I want to find which of 10 films that contain thallium has an electron affinity of 4.81 eV, within 0.10 eV. I calculate the electron affinity for one candidate at a time with PBEsol in Quantum ESPRESSO. I collected the band gap of the candidates from earlier calculations:

| candidate | crystal structure | film | band gap (eV) |
|---|---|---|---|
| Na4TlBrCl4(11-20) | R-3m | 4.1 Å | 4.212 |
| InTlS2(11-20) | P6_3/mmc | 5.7 Å | 1.042 |
| TlSn2SbO6(010) | Amm2 | 8.6 Å | 1.569 |
| AlTlAsP(11-20) | P3m1 | 8.2 Å | 1.155 |
| ZnGaTlO4(11-20) | R3m | 6.8 Å | 0.634 |
| TlCuSe2(110) | I-42d | 8.3 Å | 0.181 |
| ZnTl2GeSe4(100) | I-42m | 11.9 Å | 0.588 |
| GaTlSe2(100) | I4/mcm | 8.0 Å | 0.841 |
| TlBiS2(11-20) | R-3m | 4.1 Å | 1.851 |
| CaScTlN2(11-20) | R3m | 3.4 Å | 0.991 |

I go by a trend among films that contain thallium: a larger band gap usually comes with a smaller electron affinity.

1. Starting with InTlS2(11-20), I get an electron affinity of 3.76 eV.
2. That falls short, so I went to a smaller band gap with TlCuSe2(110) (0.181 eV): 4.74 eV.

TlCuSe2(110) comes out at 4.74 eV, which meets the target of 4.81 eV.